At which biaxial strain in the (001) plane does the density of states near the Fermi level of Ti2Ta2Nb2C3 (C2/m) reach 0.60 states/eV per atom, within 0.01 states/eV per atom? We answer this with rev-vdW-DF2 calculations in CP2K. The calculations can be set up for the following settings and no others: -0.75, 0, +0.75 and +1.5 %.

The first run, at 0 %, gives 0.51 states/eV per atom.

This is too low, and one run does not show which way to go. A second run at -0.75 % gives 0.47 states/eV per atom.

Fitting a straight line to the last two results puts the target near +1.69 %. The run at +1.5 %, the nearest setting, gives 0.60 states/eV per atom.

The result lies within the tolerance, and the target of 0.60 states/eV per atom is met after three runs.

The table gives each of these runs in the order in which they were carried out.

| strain (%) | DOS within 0.2 eV of the Fermi level (states/eV per atom) |
|---|---|
| 0 | 0.51 |
| -0.75 | 0.47 |
| 1.5 | 0.60 |